The target is a volume per atom of 24.0 Å³, with a tolerance of 0.5 Å³. There are 9 crystals of four elements to choose from. Each volume per atom comes from an rVV10 calculation in VASP.

The table below gives the known mean atomic mass of every candidate.

| candidate | structure | mean atomic mass (u) |
|---|---|---|
| YGe2SbTe5 | P3m1 | 110.44 |
| Mg2FeBr5Cl | P3m1 | 59.94 |
| YPbPI2 | P-6m2 | 116.18 |
| VSnAs2Cl2 | P2/m | 65.07 |
| TaFeTe2Se2 | P-6m2 | 108.32 |
| TaMoTe3S | P3m1 | 115.29 |
| FeNiH4O4 | P2/m | 18.26 |
| AlGaSbN | R3m | 58.12 |
| Cr2SiGeS6 | R3 | 39.71 |

Candidates are chosen with one trend in mind. In earlier results for crystals of four elements, those with a higher mean atomic mass mostly show a larger volume per atom.

1. The first candidate is AlGaSbN. Its volume per atom comes out as 19.7 Å³.
2. This lies below the target. Next is VSnAs2Cl2, whose mean atomic mass is higher, at 65.07 u. Its result is 22.9 Å³.
3. This is too low. So a crystal with a higher mean atomic mass is next: TaFeTe2Se2, with 108.32 u. It gives 23.9 Å³.

This crystal meets the target. No further candidates were checked.